**Finding the share of I replaced by Br that gives KI (rock salt) a set longitudinal speed of sound**

At which share of I replaced by Br does KI (rock salt) reach a longitudinal speed of sound of 2.75 km/s, within 0.03 km/s? PBEsol calculations in VASP 6.6.1 answer this. Runs are possible only at 0, 25, 50, 75 and 100 %.

The run at 25 % comes out at 2.63 km/s.

Too low, and one run shows no direction, so a second run follows at 50 %: 2.75 km/s.

This lies within the tolerance. Done after two runs.